The task is to find the biaxial strain in the (010) plane at which the density of Sc3Al3In2N8 (Cm) reaches 5.20 g/cm³, within 0.01 g/cm³. We answer this with PET-OMat-S calculations in UPET 0.3.1. The available settings are 0, +0.75, +1.5 and +2.25 %. Calculations at any other setting cannot be requested.

We start at 0 % and obtain 5.33 g/cm³. The next run uses +0.75 %. It was chosen because the value so far is too high and because stretching a crystal usually lowers its density. The result is 5.29 g/cm³. A straight line through the last two runs reaches the target at about +2.44 %. The nearest setting available is +2.25 %, which gives 5.20 g/cm³. This meets the target within the tolerance, and the search is complete after three runs.